Question: what share of Mn replaced by Fe gives LiMnAsO4 (Pnma) a maximum atomic spin moment of 3.681 μB, within 0.050 μB? The runs below use HSE06 as implemented in VASP 6.6.1. The crystal structures were relaxed beforehand with PBE. Runs are available at 0, 25, 50, 75 and 100 % and at no other settings.

Run one, at 0 %: 4.614 μB.

My first run used the setting at one end of the range, and its result came out too high. That leaves only settings on one side, so I ran 50 % next, which gives 4.610 μB.

The last step went the right way but not far enough, so I go on to 100 %. It gives 3.705 μB.

That is within the tolerance, so the search ends here.